In this section I look for the biaxial strain in the (001) plane that brings the band gap of Nb2O5 (C2/m) to 1.915 eV, within 0.030 eV, with calculations done in SIESTA at the LDA level. Only the settings -2, -1, 0, +1 and +2 % were available for the runs.

At 0 %, the first calculation gives 1.793 eV. This is too low, and one run alone does not show which way to go, so a second run was made at +2 %, which gives 1.532 eV. From a linear estimate based on the last two runs, the target should be reached at about -0.9 %. Running at the nearest available setting, -1 %, gives 1.931 eV. As this falls within the allowed deviation from 1.915 eV, the search stopped here, having taken three runs in total.